Search among crystals that contain gallium for a target band gap

Calculations with revPBE+D3(BJ) in Quantum ESPRESSO 7.5 are made for one candidate at a time to find which of 13 crystals that contain gallium has a band gap of 0.979 eV to within 0.060 eV. Prior to these calculations, all structures had been relaxed with PBE+D3(BJ).

The table below gives the mean atomic mass of every candidate, known in advance.

| candidate | structure | mean atomic mass (u) |
|---|---|---|
| GaAuCl4 | C2/m | 68.1 |
| GaIn3Se2S2 | P3m1 | 79.5 |
| Ga4TeSe2S | P3m1 | 74.6 |
| AlGa2In9Te3Se9 | P31m | 95.6 |
| GaS | R-3m | 50.9 |
| GaSbTeSe2 | R3m | 95.4 |
| GaInSe2 | R3m | 85.6 |
| Ga4Se3S | P3m1 | 68.5 |
| Ga3InSe3S | P3m1 | 74.1 |
| GaIn3TeSe3 | P3m1 | 97.3 |
| Ga2B4AsN5 | P3m1 | 27.3 |
| GaSe | R3m | 74.3 |
| GaS | P6_3/mmc | 50.9 |

In earlier results for crystals that contain gallium, mean atomic masses and band gaps mostly moved in opposite directions: a higher mean atomic mass, a smaller band gap. This trend guides the selection here. The search begins with GaIn3TeSe3, for which the result is 0.467 eV. Below target. The next candidate, Ga4TeSe2S, has a lower mean atomic mass of 74.6 u and returns 0.680 eV. Since the result is below target, GaAuCl4 is chosen for its lower mean atomic mass of 68.1 u. It gives 1.109 eV. Linear estimate from the last two points: mean atomic mass about 70.1 u. The closest remaining candidate is Ga4Se3S, at 68.5 u, which yields 1.016 eV. That matches the target of 0.979 eV, so this crystal is the one sought. The search is complete after four runs.